At which biaxial strain in the (001) plane does the minimum direct gap of Mg4SiSnO8 (F-43m) reach 3.20 eV, within 0.01 eV? Calculations with PBEsol in GPAW should answer this. Calculations can be done at -2.4, -1.6, -0.8 and 0 % and at no other setting.

The first run, at 0 %, gives 3.16 eV. Too low on the first run, at the edge of the range. Only one direction is left to search. With −1.6 %, the result is 3.24 eV. Drawing a straight line through the last two results gives roughly −0.80 %. The nearest setting we can use is −0.8 %, and it gives 3.20 eV. Good enough. The search is finished.